**Search for the pressure that gives TiRuBi2O6 (R-3m) the wanted mean nearest-neighbour distance**

At which pressure does the mean nearest-neighbour distance of TiRuBi2O6 (R-3m) reach 2.0402 Å, within 0.0006 Å? This was determined with r2SCAN calculations in VASP 6.6.1. At 0, 1.5, 3, 4.5 and 6 GPa, and at no other setting, runs could be performed.

A value of 2.0487 Å is obtained in the first run, at 0 GPa. The value obtained so far is too high. Since pressure usually brings the atoms closer together, the next run uses 3 GPa, which gives 2.0416 Å. The last step went in the right direction but not far enough, so the next run is at 4.5 GPa, which gives 2.0385 Å. No available setting meets the target. Between the neighbouring settings 3 GPa and 4.5 GPa the results bracket 2.0402 Å, but both lie outside the tolerance. Linear interpolation gives about 3.7 GPa for the target, and the closest result is that of 3 GPa, at 2.0416 Å.

For reference, the runs discussed above are summarized below in chronological order.

```
pressure (GPa)  mean nearest-neighbour distance (Å)
0                                            2.0487
3                                            2.0416
4.5                                          2.0385
```